Goal: a volume per atom of 16.1 Å³, within 0.2 Å³, among 10 crystals of two elements. Candidates are run singly with MACE-MPA-0 in MACE. Each candidate's mean atomic mass is known in advance:

```
candidate        mean atomic mass (u)
SiO2 (P2_1)                      20.0
LiRh (WC type)                   54.9
LaS (NiAs type)                  85.5
MnNi (P4/mmm)                    56.8
Si3N4 (Fd-3m)                    20.0
Cu7Ag (P-6m2)                    69.1
TaMo3 (P4/mmm)                  117.2
NiAs2 (Pa-3)                     69.5
Mn3Fe5 (Cmm2)                    55.5
CoAg (Pmma)                      83.4
```

The choice is guided by earlier results for crystals of two elements: where the mean atomic mass is higher, the volume per atom is mostly larger as well.

1. Candidate one, LaS, yields 26.0 Å³.
2. SiO2 follows, chosen for its lower mean atomic mass of 20.0 u. Result: 15.8 Å³.
3. The value is too low. LiRh, whose mean atomic mass is higher at 54.9 u, gives 13.4 Å³.
4. The rule of thumb fails for LiRh: its result is further from the target. Factors besides mean atomic mass play a part. NiAs2 follows, chosen for its higher mean atomic mass of 69.5 u. Result: 16.0 Å³.

This is close enough to 16.1 Å³. The crystal sought has been found after four runs.